# The band gap of crystals that contain tellurium and the search for a match

Which of 13 crystals that contain tellurium comes to a band gap of 0.55 eV, within 0.10 eV, is found by calculating the candidates one after another with HSE06 in VASP. The atomic positions and cell shapes come from an earlier relaxation with PBEsol, a different method from the one used for the values themselves. Each candidate comes with a known mean atomic mass, as listed here.

```
candidate     structure  mean atomic mass (u)
BaTe3           P-42_1m                130.03
Mg2TeS           P6_3mc                 52.07
Zn6TeSe4S          P3m1                 72.32
Ge5Te2Se2S           P1                 80.84
Y2TeO2           I4/mmm                 67.48
Ge3SnTe4             Cm                105.88
Al2GaInTe4         I222                 93.61
Zn4HgTe5            R3m                110.01
KLiTe            P4/nmm                 57.88
NaSbTeSe           P3m1                 87.83
Zn4TeS3           P-43m                 60.66
Ge2Sb2Te3SeS         Cm                 98.07
RhTe2              Pa-3                119.37
```

Among crystals that contain tellurium, a higher mean atomic mass has mostly gone together with a smaller band gap in earlier results, and the search makes use of this.

For RhTe2, tried first, the band gap is 0.00 eV.

To bring the value up toward the target, we take Ge3SnTe4, with a lower mean atomic mass of 105.88 u. Its result is 0.48 eV.

The value now falls within the accepted range around the target, so this is the crystal the search was after.